Calculations with HSE06@PBE in GPAW 26.7.0 are used to find the thickness of a film with (001) faces at which BaI2 (Pnma) has a band gap of 4.55 eV, to within 0.04 eV. The geometries were taken from an earlier relaxation with PBE. Calculations are available for 5.4, 10.8, 16.3 and 21.7 Å only.

At 10.8 Å, the first run yields 5.04 eV. With the value too high and only one run available, the direction is unknown. A second run is therefore made at 5.4 Å, giving 5.20 eV. The value moved away from the target with the last step. The setting is taken to the other side, to 16.3 Å, and gives 4.57 eV. With this, the tolerance is satisfied. In total, three runs were made.